Question: at which pressure does the bulk modulus of BaTe (rock salt) reach 33 GPa, within 1 GPa? I answer it with PBEsol calculations in Quantum ESPRESSO. My calculations are restricted to 0, 1, 2 and 3 GPa, so the answer has to come from those runs.

At 1 GPa the first run gives 37 GPa. Too high. With a single run I cannot tell the direction, so I make a second run at 2 GPa, which gives 41 GPa.

Drawing a straight line through the last two results, I expect the target near 0.0 GPa. I run the closest setting, 0 GPa, and get 32 GPa. The result matches the target of 33 GPa closely enough, so I end the search.